Finding the thickness of a film with (010) faces that gives AlInP2 (Cm) a target ionisation energy

This search asks at which thickness of a film with (010) faces the ionisation energy of AlInP2 (Cm) reaches 5.564 eV, within 0.020 eV. PBEsol calculations in GPAW 26.7.0 answer it. The data set contains runs at 4, 6, 8 and 10 Å only.

The first run, at 10 Å, gives 5.483 eV. A value that is too low at the outermost setting leaves only one direction open. The search therefore tries 8 Å next and obtains 5.569 eV. This value falls within the tolerance of the target, so the search ends here after two runs.